Screening sheets that contain selenium for a chosen in-plane Young's modulus

This section records a search among 15 sheets that contain selenium for one with an in-plane Young's modulus of 114 N/m, within 3 N/m. Each candidate was calculated in turn with PBEsol in Quantum ESPRESSO.

For each candidate, the mean nearest-neighbour distance is already known from earlier calculations. I collect these values in the following table.

```
candidate  mean nearest-neighbour distance (Å)
ZrSe2                                    2.674
TiSe2                                    2.532
In2SeS                                   2.577
MoSe2                                    2.514
WMoSe4                                   2.517
NbSe2                                    2.587
Ga2SeS                                   2.395
HfSeS                                    2.577
Sb2Se3                                   2.819
ReSeS                                    2.430
Al2SeS                                   2.380
TaSe2                                    2.585
Tl2Se                                    2.985
InSe                                     2.648
GeSe2                                    2.552
```

I relied on a trend seen in earlier results for sheets that contain selenium: where the mean nearest-neighbour distance is larger, the in-plane Young's modulus mostly falls.

1. My first calculation was for Tl2Se. The result is 10 N/m.
2. Too low, so I looked for a smaller mean nearest-neighbour distance and took ReSeS (2.430 Å). The result is 127 N/m.
3. A straight line through the last two results puts the target at a mean nearest-neighbour distance of about 2.492 Å. Of the remaining candidates, MoSe2 comes closest (2.514 Å), and it gives 114 N/m.

This crystal is the one I was looking for.